Which of 11 crystals of space group C2 that contain tellurium has a lattice parameter c of 6.07 Å, within 0.02 Å? To find out, I calculated the lattice parameter c of the candidates one at a time with HSE06 in the unnamed plane-wave code.

The mean atomic mass is already known for every candidate and is listed below:

| candidate | mean atomic mass (u) |
|---|---|
| Ga2CuAgTe2S2 | 78.77 |
| Al2Ga2GeSb2Te | 79.64 |
| Ga2Cu2TeS3 | 61.29 |
| Al2Cu2Te3S | 74.49 |
| In2Cu2Te3S | 96.45 |
| Mg4CdHg5Te10 | 124.43 |
| AlGaCu2Te2Se2 | 79.62 |
| Ga2Cu2Te3S | 85.17 |
| Ga2CuAgTe2Se2 | 90.50 |
| Li2Al2Te3Se | 66.20 |
| In2CuAgTe2Se2 | 101.77 |

To choose the next candidate, I relied on earlier results for crystals of space group C2 that contain tellurium: those with a higher mean atomic mass mostly show a larger lattice parameter c.

For Ga2CuAgTe2Se2, the first candidate, the result was 5.97 Å.

The result being too low, the next candidate was In2Cu2Te3S, which has a higher mean atomic mass (96.45 u). It gave 6.08 Å.

The search can stop here, as this crystal matches the target value, 6.07 Å.